For NiSi2 (fluorite), we want a volume per atom of 12.74 Å³ (within 0.05 Å³) and ask which pressure gives it. Calculations with PET-OMAD-S in UPET 0.3.1 were used to find out. Our choice was restricted to the settings we could actually run, which were 0, 4, 8, 12 and 16 GPa.

We started at 0 GPa and got 13.08 Å³. So far the value is too high. We know that pressure lowers the volume per atom, so the next step was 4 GPa, which gave 12.77 Å³. That lies within the tolerance of the target, so no more runs are needed.